**Searching crystals that contain nitrogen for a target band gap**

Which of 9 crystals that contain nitrogen has a band gap of 0.483 eV, within 0.100 eV? Candidates were calculated one after another with PBEsol in VASP. Structural relaxation had been carried out beforehand with PBE.

Already known for all candidates, the mean atomic mass is shown below.

| candidate | mean atomic mass (u) |
|---|---|
| ZrHfTi2N4O2 (P1) | 45.35 |
| ZrN (rock salt) | 52.62 |
| Si3Ge3N8 (R-3m) | 29.59 |
| AlN (zinc blende) | 20.49 |
| Al5P3N2 (R3m) | 25.58 |
| SiGeN2O (Cm) | 28.95 |
| ZrHfNbN3 (P3m1) | 67.44 |
| TiCrN2 (P3m1) | 31.97 |
| Ti3MoN2 (Imm2) | 44.59 |

The choice of the next candidate was based on earlier results for crystals that contain nitrogen, in which a higher mean atomic mass mostly accompanies a smaller band gap.

With Si3Ge3N8 as the first candidate, the band gap is 2.467 eV.

Next, ZrN was chosen for its higher mean atomic mass of 52.62 u, since the previous value was too high. It yields 0.000 eV.

From the last two results, a straight line meets the target at a mean atomic mass of roughly 48.11 u. Among those left, ZrHfTi2N4O2 is nearest with 45.35 u, and its result is 1.648 eV.

With the results in hand and the search rule applied, the wanted crystal is expected to have a mean atomic mass between 45.35 u and 52.62 u. Among the candidates not yet tried, none lies in that range, and the search therefore ends here. The closest value was found for ZrN, namely 0.000 eV.